Data on GaInSbP (R3m): Fermi velocity versus strain along [0001] under uniaxial stress

The aim here is to find the strain along [0001] under uniaxial stress at which the Fermi velocity of GaInSbP (R3m) reaches 3.956 ×10⁵ m/s within 0.007 ×10⁵ m/s, using PBEsol calculations in VASP 6.6.1. Runs are available at 0, +0.75, +1.5 and +2.25 % and at no other settings, which means the setting in question can only be one of these.

The first run, at 0 %, gives 3.884 ×10⁵ m/s. With the first run placed at an extreme setting and its result too low, the remaining choices all lay on one side of it. The search therefore continued with +0.75 %, and the result there was 3.904 ×10⁵ m/s. A linear estimate from the last two results places the target near +2.70 %. The closest setting available is +2.25 %, where the value is 4.030 ×10⁵ m/s. A straight line through the last two runs reaches the target at about +1.37 %, so the nearest available setting, +1.5 %, is taken next and gives 3.953 ×10⁵ m/s. Since the value is within the tolerance, the search ends at this run, having used four runs in total.

For reference, the runs discussed so far are listed below in chronological order.

| strain (%) | mean Fermi velocity (×10⁵ m/s) |
|---|---|
| 0 | 3.884 |
| 0.75 | 3.904 |
| 2.25 | 4.030 |
| 1.5 | 3.953 |